# Adjusting pressure to reach a chosen density in ZnSe (zinc blende)

For ZnSe (zinc blende), I searched for the pressure that brings the density to 5.446 g/cm³ ± 0.008 g/cm³. All runs used PBEsol in GPAW. Only the settings 0, 0.5, 1, 1.5 and 2 GPa are open to me for calculations.

At 0.5 GPa, the first result was 5.410 g/cm³. The last value was too low. Because pressure raises the density, I chose 1 GPa for the next run, and it gave 5.449 g/cm³. The result lies within the tolerance of the target, so no further runs are needed.